## Which of the crystals that contain lead meets a set minimum direct gap

The goal is a minimum direct gap of 2.07 eV, within 0.10 eV, among 12 crystals that contain lead. Each candidate is calculated in turn, using LAK in VASP 6.6.1. The structures had been relaxed beforehand with PBE.

Known values of mean atomic mass for all candidates:

| candidate | structure | mean atomic mass (u) |
|---|---|---|
| SnPbB12 | P4/mmm | 32.5 |
| ScTaPb2O6 | Pmm2 | 73.6 |
| CsPbI2Cl | P4/mmm | 125.9 |
| Sr2TiPbO6 | I4/m | 52.6 |
| PbTiO3 | P4mm | 60.6 |
| HgPb3Se4 | R-3m | 142.3 |
| Pb6Te3Se2S | C2 | 151.3 |
| SrTi2PbO6 | Pmm2 | 48.7 |
| MgMoPb2O6 | Fm-3m | 63.1 |
| CaTi2PbO6 | Pmm2 | 43.9 |
| BaPbSO | R3m | 98.1 |
| Cs2Pb2Br3Cl3 | P-4m2 | 102.6 |

Among crystals that contain lead, a higher mean atomic mass has mostly gone with a smaller minimum direct gap in earlier results, and the search uses this as a guide.

1. Starting from SrTi2PbO6, the calculated minimum direct gap is 3.46 eV.
2. Above target, so we choose a higher mean atomic mass. Cs2Pb2Br3Cl3 (102.6 u) gives 2.62 eV.
3. A linear estimate based on the last two results gives a mean atomic mass of about 137.9 u. Of the remaining crystals, HgPb3Se4 is closest at 142.3 u, and its result is 1.04 eV.
4. The linear estimate from the last two results is a mean atomic mass of about 116.4 u. CsPbI2Cl, with 125.9 u, is nearest among those left and gives 2.08 eV.

Here the search ends, since this is the crystal that was looked for.